### Search for a target mean nearest-neighbour distance among crystals of three elements

To find which of 9 crystals of three elements has a mean nearest-neighbour distance of 2.83 Å within 0.03 Å, candidates are calculated singly with SevenNet-l3i5 in SevenNet.

The table lists the known mean atomic mass of every candidate.

```
candidate         mean atomic mass (u)
ZrAlN2 (P-3m1)                      37
GaInP2 (P3m1)                       62
Mg3Zn5O8 (P3m1)                     33
Mn3Zn2Au (P-3m1)                    82
Zr4HfO10 (Immm)                     47
CuAg2Sb (Pmm2)                     100
InAuO (P4/mmm)                     109
Hf4CN3 (Pmmm)                       96
Ba4Sb2O (I4/mmm)                   116
```

Earlier data on crystals of three elements show that the mean nearest-neighbour distance is mostly larger where the mean atomic mass is higher. This holds for crystals of three elements and directs the search.

First, GaInP2 is calculated: 2.44 Å. The target lies above this value, so CuAg2Sb, at a higher mean atomic mass of 100 u, is calculated next: 2.85 Å. This crystal satisfies the target, and no further candidates are needed.